We want to find the pressure at which MgAg (CsCl type) has a shear modulus of 44 GPa, give or take 1 GPa. To get there we run PBEsol calculations in VASP. The settings we can run are 0, 2.5, 5 and 10 GPa, and those are the only ones available to us.

Starting at 0 GPa, we get 32 GPa.
Starting at the edge of the available settings gave a value below what we want. Nothing lies past that edge, so the search can only continue inward, with 2.5 GPa. That run gives 35 GPa.
From the last two runs, a linear estimate says about 10.0 GPa. We go to 10 GPa, as close as we can get, and the result is 44 GPa.
That is within the tolerance of the target, so the search ends here.